**Tuning the energy above the undeformed crystal of BN (wurtzite) through the uniaxial strain along z**

This search looks for the uniaxial strain along z that gives BN (wurtzite) an energy above the undeformed crystal of 2.4 meV/atom, within 0.8 meV/atom. Each run is a calculation with PBE in the unnamed code. Runs were possible at a fixed set of values, namely -3, -1.8, -1.2 and -0.6 %.

A first run at -0.6 % returns 0.7 meV/atom. A known effect guides the next step: the energy rises as the crystal is deformed further. The value so far is too low. So the search moves to -1.2 %. That run gives 2.8 meV/atom. This result is close enough to the target of 2.4 meV/atom. The search is over after two runs.